The question is at which strain along [010] under uniaxial stress the volume per atom of Cd13Fe (C2/m) reaches 20.074 Å³, within 0.010 Å³. Calculations with PBEsol in the unnamed plane-wave code answer it. Runs are available only at -3, -1.5, 0, +1.5 and +3 %.

The first run, at 0 %, gives 19.939 Å³.
The last result was too low. The next setting was chosen on the side indicated by a known effect. That effect is that stretching a crystal usually gives it more volume. With +1.5 %, the value is 19.998 Å³.
A straight line through the last two results meets the target near +3.4 %. The run at +3 % gives 20.078 Å³.
The target of 20.074 Å³ is reached within the tolerance. The search ends here after three runs.

The following table gives every run from the text above. The rows follow the order of the runs.

| strain (%) | volume per atom (Å³) |
|---|---|
| 0 | 19.939 |
| 1.5 | 19.998 |
| 3 | 20.078 |